We want to find the pressure that brings the mean nearest-neighbour distance of In5As2P3 (R3m) to 2.5249 Å, within 0.0030 Å. The mean nearest-neighbour distance is calculated with PBEsol, using Quantum ESPRESSO. Calculations can be run only at the following settings: 0, 1.5, 3 and 6 GPa.

A first run at 1.5 GPa gives 2.5428 Å. The value so far is too high. Since pressure usually brings the atoms closer together, the next run moves to 6 GPa, which gives 2.4957 Å. From the last two runs, a linear estimate places the target near 3.2 GPa. The run at 3 GPa, the nearest available setting, gives 2.5256 Å. That is within the accepted range of the target, so the search finishes here.

A complete record of the runs, kept in the order in which they were made, is given below.

```
pressure (GPa)  mean nearest-neighbour distance (Å)
1.5                                          2.5428
6                                            2.4957
3                                            2.5256
```